Setting thickness of a film with (001) faces to reach a chosen band gap in InCl (Cmcm)

At which thickness of a film with (001) faces does the band gap of InCl (Cmcm) reach 2.7 eV, within 0.1 eV? This is determined here through HSE06@PBE calculations in GPAW. The geometries were not optimised in these runs but taken from relaxations performed with r2SCAN. The admissible settings are limited to 6.7, 9, 11.2 and 13.4 Å.

The run at 11.2 Å returns 2.4 eV.

Since the value is too low and the direction is not yet known, 6.7 Å is tried next. The result is 2.7 eV. This meets the target within the tolerance. The search concludes after two runs.